**Picking a crystal by its volume per atom from crystals that contain silicon**

Which of these 13 crystals that contain silicon has a volume per atom of 22.24 Å³, within 0.40 Å³? We calculate the volume per atom for one candidate at a time, using PBE+U in VASP.

The table below lists the mean atomic mass of each candidate, which we already know.

```
candidate     structure  mean atomic mass (u)
Cr2CdSi2O8        P-3c1                    31
EuPd6Si6           Ibam                    74
SiGeO4            F-43m                    27
EuBe2Si2O7       Pmn2_1                    28
NaMn2Si3O9          P-1                    24
Li5FeSi2O8           C2                    17
Na2CrSiO5          Pmmn                    23
SiO2             P6_222                    20
EuYSi4N7         P6_3mc                    35
Gd2Ga6Au2Si3       I4mm                    93
Gd2Cd6Si3         P-62m                    98
Gd5SiGe2           Cmcm                   120
GdFe6Si6         P6/mmm                    51
```

Earlier results for crystals that contain silicon show that those with a higher mean atomic mass mostly have a larger volume per atom. We use this to guide our choice.

1. We start with EuBe2Si2O7. Its volume per atom comes out as 11.13 Å³.
2. That is too low, so next we try a crystal with a higher mean atomic mass: Gd2Cd6Si3, whose mean atomic mass is 98 u. It gives 22.24 Å³.

This is the one we were after, with the target of 22.24 Å³ met, and the search ends after two runs.